### Locating a prescribed volume per atom within crystals that contain phosphorus

Which of 15 crystals that contain phosphorus has a volume per atom of 21.422 Å³, within 0.400 Å³? The volume per atom is calculated with PW91 in GPAW, one candidate at a time. The mean atomic mass of every candidate is already known and is listed below.

```
candidate          mean atomic mass (u)
Ga5InAs3P3 (Pm)                   65.09
GaAlP2 (P3m1)                     39.66
Al2Ga2AsP3 (Fmm2)                 45.16
Ga4As3P (Pc)                      66.83
Al2Ga2As3P (Fmm2)                 56.14
Ga2SbP (Pmc2_1)                   73.05
BP (zinc blende)                  20.89
GaBP2 (P-4m2)                     35.62
AlInAsP (Pmm2)                    61.92
GaInAsP (P3m1)                    72.61
In2AsP (P-4m2)                    83.88
Al2AsP (P-4m2)                    39.96
Al3InAs3P (Amm2)                  56.44
AlBP2 (R3m)                       24.93
GaInAsP (Pmm2)                    72.61
```

Previous results on crystals that contain phosphorus indicate that the volume per atom is mostly larger when the mean atomic mass is higher. This trend directs the search.

Run 1: Al2AsP, with a volume per atom of 22.133 Å³. Since the value is above the target, the search moves to a lower mean atomic mass. GaBP2, at 35.62 u, yields 16.126 Å³. By a linear estimate, the target corresponds to a mean atomic mass of about 39.45 u. Among the remaining crystals, GaAlP2 at 39.66 u is closest. It gives 21.055 Å³. This crystal is the one sought, and the search stops after three runs.